The aim was to find the strain along [11-20] under uniaxial stress that brings the volume per atom of AlGa2InSb4 (R3m) to 30.117 Å³, within 0.020 Å³. I calculated it with PBEsol in VASP. The answer has to come from runs at -3, -2, -1 and 0 %, as I cannot run at any other setting.

I started at −3 %, which gives 29.787 Å³. The current value is too low. From physics, stretching a crystal usually gives it more volume. The next setting is therefore −1 %, and there the value is 30.105 Å³. That result lies close enough to the target of 30.117 Å³, and the search stops after two runs.